The goal is a volume per atom of 30.46 Å³ for Te (Pm-3m), within 0.10 Å³. We vary the pressure and calculate with r2SCAN in VASP. Calculations are available only at 0, 1, 2 and 4 GPa.

A first run at 1 GPa yields 31.88 Å³. Because pressure lowers the volume per atom, a result that is too high points to 4 GPa. That setting gives 30.49 Å³. The tolerance is met, and the search ends here.